For ZrWC2 (P-6m2), the biaxial strain in the (0001) plane is adjusted until the strain normal to the plane comes to -0.35 %, within 0.08 %. The strain normal to the plane is calculated with PET-OMat-S in UPET. Runs are available only at -2, -1, +1 and +2 %.

The search starts at +2 %. The result is -0.64 %. The last result was too low. The next setting was chosen on the side indicated by a known effect. That effect is that a crystal that is stretched in a plane usually gets thinner across it. With -1 %, the value is 0.51 %. A linear estimate from the last two runs puts the target near +1.2 %. The closest setting is +1 %, which gives -0.35 %. This value lies close enough to the target of -0.35 %. The search is complete.